## Adjusting the biaxial strain in the (001) plane to reach a required band gap of BaSrZr2O6 (Amm2)

At which biaxial strain in the (001) plane does the band gap of BaSrZr2O6 (Amm2) come to 3.06 eV, within 0.03 eV? This was determined from PBE calculations in CP2K. Prior to these calculations, the geometries were relaxed using another method, PBEsol. Runs can only be performed at the following settings: 0, +1.5, +3 and +4.5 %.

The initial run was done at 0 % and yields 3.24 eV.

The first run was made at an extreme of the available settings, and its result was too high. Only settings on one side therefore remain, so +1.5 % was tried next. This gave 3.08 eV.

The target of 3.06 eV is thus met within tolerance, and the search stops here.